The target is a minimum direct gap of 1.505 eV, within 0.200 eV. The candidates are 12 crystals that contain aluminium. Each is calculated in turn with LDA in SIESTA. The geometry of each crystal was first relaxed with r2SCAN. The table below lists the known mean atomic mass of each candidate.

| candidate | structure | mean atomic mass (u) |
|---|---|---|
| ScAlInN3 | Imm2 | 38.13 |
| Al5Ga3As4P4 | Cm | 47.98 |
| Al2O3 | R3m | 20.39 |
| AlGaInP3 | P6_3mc | 50.74 |
| Zn4AlInO7 | P6_3/mmc | 39.64 |
| AlIn2AsP2 | P3m1 | 65.58 |
| BaAl2B2O7 | R32 | 27.08 |
| ScAl3B4N8 | Pm | 17.57 |
| AlGa3O6 | R3 | 33.21 |
| Al5SbAs4 | Imm2 | 55.64 |
| Al5GaAs3P3 | P3m1 | 43.53 |
| Rb2NaAlF6 | Fm-3m | 33.49 |

For crystals that contain aluminium, mean atomic masses and minimum direct gaps mostly move in opposite directions in earlier results. So a higher mean atomic mass points to a smaller minimum direct gap. The choice follows this rule. The first calculation is for ScAlInN3. It yields 1.973 eV. The value is too high. We choose Zn4AlInO7, whose mean atomic mass is higher, at 39.64 u. It returns 1.437 eV. This crystal is the one we were looking for. The search ends.